Shear modulus across crystals of three elements

There are 10 crystals of three elements to choose from. We want one whose shear modulus is 48.41 GPa, to within 4.00 GPa. The shear modulus is calculated for each candidate in turn, with UPET at the PET-MAD-S 1.6 level. The table below shows the mean nearest-neighbour distance for each candidate. These values come from earlier calculations.

| candidate | mean nearest-neighbour distance (Å) |
|---|---|
| Ca4InBi (P4mm) | 3.24 |
| Ca2ZnAg (Amm2) | 2.93 |
| Sc3SnC (Pm-3m) | 2.45 |
| Mg4Bi2O9 (P-3c1) | 2.06 |
| Al2GaP3 (Imm2) | 2.37 |
| BaGe2P2 (I4/mmm) | 2.72 |
| Ta3W3C5 (Cm) | 2.17 |
| Zr3Ta5Si8 (Pm) | 2.51 |
| Pb2SeS (R-3m) | 3.02 |
| BaInPt (P-6m2) | 3.00 |

The choice is guided by earlier results for crystals of three elements. They show that a larger mean nearest-neighbour distance mostly comes with a lower shear modulus. We start with Ca4InBi. The result is 16.77 GPa. Below target. The next choice is BaInPt, with a smaller mean nearest-neighbour distance of 3.00 Å. Its result is 11.64 GPa. With BaInPt, the value moved away from the target. This shows that the mean nearest-neighbour distance is only a rough guide. Since the value is too low, we look for a smaller mean nearest-neighbour distance. BaGe2P2 has 2.72 Å. It gives 5.89 GPa. BaGe2P2 went the wrong way. The mean nearest-neighbour distance alone does not decide the outcome. Since the value is too low, we look for a smaller mean nearest-neighbour distance. Al2GaP3 has 2.37 Å. It gives 48.09 GPa. We have our crystal. Al2GaP3 yields 48.09 GPa, within range of 48.41 GPa, after four runs.